# Matching a density of states near the Fermi level within crystals of space group P3m1

This search goes through 9 crystals of space group P3m1 until one reaches a density of states near the Fermi level of 0.14 states/eV per atom within 0.01 states/eV per atom. Calculations use LDA in GPAW 26.7.0, one candidate at a time. The crystal structures were relaxed beforehand with r2SCAN+rVV10.

The mean atomic mass of each candidate is already known:

```
candidate   mean atomic mass (u)
ZrWSe2S2                   82.85
ReWTe3S                   130.82
Re2TeSe3                  122.82
WPbSe2S2                  102.18
NbMoTeSe3                  92.23
ZrMoTeSe3                  91.95
TaWTeS3                    98.09
InGe2SbTe5                113.32
Ga4SbN3                    55.33
```

The choice of candidate follows a trend seen in earlier results for crystals of space group P3m1: a higher mean atomic mass mostly comes with a higher density of states near the Fermi level.

The first candidate is ZrMoTeSe3, with a density of states near the Fermi level of 0.42 states/eV per atom. That is too high, so a crystal with a lower mean atomic mass comes next: Ga4SbN3, with a mean atomic mass of 55.33 u. It gives 0.14 states/eV per atom. The search therefore ends here, with this crystal as the one sought.